At which biaxial strain in the (001) plane does the density of VPd3 (I4/mmm) come to 10.54 g/cm³, within a tolerance of 0.01 g/cm³? This is established through calculations with MEAM using LAMMPS. Results can be obtained at -1, 0, +1 and +2 %, and at no other settings.

The first run, at 0 %, gives 10.59 g/cm³.

The result so far is too high. The relation that stretching a crystal usually lowers its density determines the side on which the search continues, and the calculation at +1 % yields 10.55 g/cm³. This value lies within the tolerance, and the search concludes.